## The band gap of crystals that contain silicon and a search for a target value

There are 12 crystals that contain silicon to choose from, and the one wanted has a band gap of 2.848 eV, to within 0.100 eV. Its band gap is found by calculations with LDA+U in SIESTA 5.4.2, done for one candidate after another. From previous calculations, the mean nearest-neighbour distance is known for all of the candidates. These values are collected in the table.

```
candidate         mean nearest-neighbour distance (Å)
TiSiO4 (F-43m)                                  1.650
SiGeO4 (Cmmm)                                   1.798
TiSiSn2O8 (P-1)                                 1.868
SiGeO4 (P6_3mc)                                 1.625
TiSi2SnO8 (Pmmm)                                1.847
SiGeSn2O8 (Cmm2)                                1.868
SnSiO4 (Cmmm)                                   1.830
SnSiO4 (Pmmm)                                   1.872
TiSiO4 (P6_3mc)                                 1.650
Si2CO2 (I-4m2)                                  1.708
TiSiO4 (I-4)                                    1.651
SnSiO4 (P6_3mc)                                 1.661
```

Earlier results for crystals that contain silicon show that those with a larger mean nearest-neighbour distance mostly have a lower value of the band gap. This was used to guide the choice of candidates.

The search starts with Si2CO2, which gives 2.458 eV.

The value is too low. The next choice is therefore SnSiO4 (P6_3mc), which has a smaller mean nearest-neighbour distance of 1.661 Å, and its result is 2.782 eV.

With this value inside the tolerance, this crystal is the one that was looked for.